### Crystals of space group P-3m1: search by effective electron mass

This search goes through 9 crystals of space group P-3m1 until one reaches an effective electron mass of 0.37 mₑ within 0.03 mₑ. Calculations use PBE in Quantum ESPRESSO, one candidate at a time. Known values of band gap from earlier calculations are collected here for all candidates.

```json
[
  {"candidate": "BaSr2TiSn2O9", "band gap (eV)": 2.52},
  {"candidate": "Rb2ZrWCl6", "band gap (eV)": 0.40},
  {"candidate": "LuF3", "band gap (eV)": 7.51},
  {"candidate": "CaMg2As2", "band gap (eV)": 1.25},
  {"candidate": "Y2O3", "band gap (eV)": 4.18},
  {"candidate": "CaMg2Bi2", "band gap (eV)": 0.43},
  {"candidate": "CaMg2Sb2", "band gap (eV)": 0.81},
  {"candidate": "Ba2SrZr3O9", "band gap (eV)": 3.20},
  {"candidate": "Sc2O3", "band gap (eV)": 3.45}
]
```

Previous results for crystals of space group P-3m1 show band gap and effective electron mass rising together in most cases, with a larger band gap usually paired with a larger effective electron mass. This guides the selection. For Ba2SrZr3O9, the first candidate, the calculated effective electron mass is 0.51 mₑ. The result is above the target. We move to a smaller band gap and try BaSr2TiSn2O9 (2.52 eV), which gives 0.35 mₑ. It is the crystal that was looked for, found after two runs.